### Dependence of the lattice parameter a of Al4GaInN6 (P3m1) on the pressure

At what pressure does the lattice parameter a of Al4GaInN6 (P3m1) come to 3.1928 Å, within 0.0030 Å? To find out, calculations were run with PET-OMat-S in UPET. Calculations are available only at the settings 0, 2.5, 5, 7.5 and 10 GPa.

The initial run is made at 0 GPa and gives 3.2092 Å.
The value so far is too high. Since pressure usually shortens the lattice parameters, the next run used 2.5 GPa, which gave 3.1940 Å.
Since this value is within the tolerance of the target value, no further runs are needed.